Calculations in VASP 6.6.1 with PBEsol give the bulk modulus of one candidate at a time. The search covers 15 crystals of space group I-4m2. The target is 173.3 GPa, within 6.0 GPa. The mean nearest-neighbour distance of every candidate is known from earlier calculations. Here they are.

```
candidate	mean nearest-neighbour distance (Å)
Mg4CdS5	2.4534
ZrHfO4	2.0572
LuYV2O8	1.8019
Al2InBi3	2.7814
Ge5C	2.2642
Hf2SiGeO8	1.7590
In2CuPS2	2.4076
Ga2CuSbS2	2.3716
Ga3SbP2	2.4230
Mg2Zn3SeS4	2.3768
Ga2InAs2P	2.4508
Al2GaAs2P	2.4175
LaNbSiGeO8	1.7919
Al8Sb4AsP3	2.4763
Cd5Te4Se	2.7647
```

Among crystals of space group I-4m2, a larger mean nearest-neighbour distance mostly goes with a lower bulk modulus. Earlier results show this. We use it to pick the next candidate.

1. For Mg2Zn3SeS4, the first candidate, the calculation gives 66.9 GPa.
2. This falls short. A smaller mean nearest-neighbour distance should help, so LaNbSiGeO8 is tried. Its mean nearest-neighbour distance is 1.7919 Å, its result 171.1 GPa.

Close enough. This is the crystal with a result near 173.3 GPa, and no more candidates are needed.